The question was at which strain along [110] under uniaxial stress the transverse strain of W7Mo (P-4m2) reaches 0.8 %, to within 0.1 %. I've tried to answer it with PET-OMat-S calculations in UPET. The calculations can only be run at -3, -1.5, +1.5 and +3 %.

At −1.5 %, the starting point, the result was 0.5 %.

Because a crystal that is stretched in one direction usually shrinks across it, a value that is too low tells you which side of the range to search. I therefore went to −3 % and got 1.0 %. So the search ends without a match. The target, 0.8 %, falls between the results for the neighbouring settings −3 % and −1.5 %, and neither is within the tolerance. The closest result is 1.0 %, for −3 %. On a straight line between the two, the target would be met at about −2.4 %.